Sought is the one among 9 crystals that contain arsenic whose Debye temperature equals 266 K within 10 K. Each candidate is calculated in turn with PET-OMAD-S using UPET 0.3.1. Known values of mean atomic mass for all candidates:

| candidate | structure | mean atomic mass (u) |
|---|---|---|
| Ga2In5As7 | R3m | 88 |
| Ca4In4SbAs3 | R3m | 81 |
| Hg2BiSbAs2 | Pc | 147 |
| Al2GaSbAs2 | P3m1 | 66 |
| Al3In3AsP5 | P1 | 55 |
| Nb2AsP | Pmm2 | 73 |
| CdSnBiAs | R3m | 129 |
| Al4AsP3 | Pm | 34 |
| In2SbAs | Pmm2 | 107 |

For crystals that contain arsenic, earlier results point to a trend: a higher mean atomic mass mostly comes with a lower Debye temperature. The choice of candidates follows it. Starting with Hg2BiSbAs2, the calculation gives 111 K. Too low. Moving to a lower mean atomic mass, the next choice is Ga2In5As7 (88 u), which yields 244 K. According to a straight line through the last two results, the target corresponds to a mean atomic mass near 78 u. Ca4In4SbAs3, whose mean atomic mass of 81 u is closest among those left, yields 272 K. That is close enough to 266 K, so the search stops after three runs.